Exercise: choosing among crystals that contain gallium by volume per atom

Exercise: which of 12 crystals that contain gallium has a volume per atom of 13.0 Å³, within 0.6 Å³? The volume per atom is calculated with MACE-MPA-0 in MACE, one candidate at a time. Known beforehand is the mean atomic mass of every candidate:

```json
[
  {"candidate": "Sc2AlGaN4", "structure": "P3m1", "mean atomic mass (u)": 30.33},
  {"candidate": "Sc2Ga2PN3", "structure": "I4/mmm", "mean atomic mass (u)": 37.79},
  {"candidate": "AlGaPN", "structure": "R3m", "mean atomic mass (u)": 35.42},
  {"candidate": "Ga3InBi4", "structure": "Cm", "mean atomic mass (u)": 144.99},
  {"candidate": "NaGaSiGeO6", "structure": "C2", "mean atomic mass (u)": 28.94},
  {"candidate": "La4Al3GaO12", "structure": "R-3", "mean atomic mass (u)": 44.91},
  {"candidate": "AlGa2As2N", "structure": "Imm2", "mean atomic mass (u)": 55.05},
  {"candidate": "Al2Ga2AsP3", "structure": "Pm", "mean atomic mass (u)": 45.16},
  {"candidate": "Ga6In2SbAsP6", "structure": "Cm", "mean atomic mass (u)": 64.41},
  {"candidate": "AlGa5As2P4", "structure": "Cm", "mean atomic mass (u)": 54.11},
  {"candidate": "Al3GaSe6", "structure": "R3", "mean atomic mass (u)": 62.45},
  {"candidate": "SrGa2", "structure": "P6/mmm", "mean atomic mass (u)": 75.69}
]
```

Use the trend found earlier for crystals that contain gallium: a higher mean atomic mass mostly means a larger volume per atom. The first candidate is AlGa5As2P4, with a volume per atom of 21.7 Å³. Since the value is too high, NaGaSiGeO6 follows, its mean atomic mass being lower at 28.94 u. It yields 11.5 Å³. A linear estimate places the target at about 32.64 u in mean atomic mass. Of the remaining crystals, Sc2AlGaN4 (30.33 u) is nearest. Result: 12.8 Å³. This crystal meets the tolerance and ends the search.